Which of 12 crystals that contain silicon has a formation energy of -0.6803 eV/atom, within 0.0400 eV/atom? The formation energy is calculated with PBE in Quantum ESPRESSO 7.5, one candidate at a time.

Earlier calculations give the following values of volume per atom for the candidates:

| candidate | structure | volume per atom (Å³) |
|---|---|---|
| ZrCo2Si6 | I4/mmm | 14.855 |
| CoRuSi2 | P2_1 | 12.244 |
| Ni2RuMo3Si3 | P3m1 | 15.188 |
| Si3Ge2 | R3m | 21.647 |
| VMo2Si5Ge | I4mm | 13.657 |
| TiSi2Ge4Sn | P222_1 | 24.514 |
| Ti2V2Si3Ge | Pm | 14.423 |
| NbNiSi2 | I-4m2 | 13.608 |
| CoNiSi2 | P4/mmm | 11.014 |
| Si3Ge2C | I-4m2 | 17.445 |
| Sc2SiGeO7 | Cm | 12.258 |
| Ti2MoSiC2 | P6_3mc | 11.932 |

Among crystals that contain silicon, those with a larger volume per atom have mostly had a higher formation energy in earlier results, and the choice of candidates follows this.

Starting with CoRuSi2 gives -0.5770 eV/atom.

Too high. Next is Ti2MoSiC2, whose volume per atom is smaller at 11.932 Å³, giving -0.6927 eV/atom.

The result is within the tolerance, and this crystal is the one sought.